For 9 point defects in crystals that contain tellurium, the question is which one has a change in volume per atom of 1.28 % within 0.10 %. Runs use r2SCAN+D4 with VASP 6.6.1, one crystal at a time. For each candidate, the distance to the site's neighbours is known from earlier calculations:

| candidate | crystal structure | defect | mean distance to neighbours (Å) |
|---|---|---|---|
| Hg2TeS | R3m | I-doped, cell of 28 atoms | 3.095 |
| Ga4Te2SeS | P3m1 | Sb-doped, cell of 32 atoms | 2.613 |
| Cd4Te3Se | Amm2 | 25% Ga | 2.728 |
| Bi2Sb2Te5Se | Cm | S-doped, cell of 30 atoms | 2.750 |
| Bi2Te2Se | P2/m | 12.5% I | 3.357 |
| InCuTe2 | I-42d | 25% Bi | 2.755 |
| Ga2TeS | P-6m2 | 25% Zn, +1.5% biaxial strain in the (0001) plane | 2.536 |
| BiSbTe2Se | R3m | 25% As | 2.989 |
| Sb2Te3 | R-3m | 4.76% Bi, +3% biaxial strain in the (0001) plane | 3.078 |

In earlier results for point defects in crystals that contain tellurium, those whose distance to the site's neighbours is larger mostly have a larger change in volume per atom. The selection follows this rule, restricted to point defects in crystals that contain tellurium. Ga2TeS with 25% Zn comes first and gives −1.37 %. The next candidate, BiSbTe2Se with 25% As, has a larger distance to the site's neighbours of 2.989 Å and gives −2.22 %. The result for BiSbTe2Se with 25% As moved away from the target, against the rule of thumb, so the distance to the site's neighbours is not all that counts. The search continues. The next candidate, Bi2Te2Se with 12.5% I, has a larger distance to the site's neighbours of 3.357 Å and gives 1.50 %. This is too high, so a crystal with a smaller distance to the site's neighbours is next: I-doped Hg2TeS, with 3.095 Å. It gives 1.29 %. This matches the target of 1.28 % within the tolerance, so the crystal is the one looked for.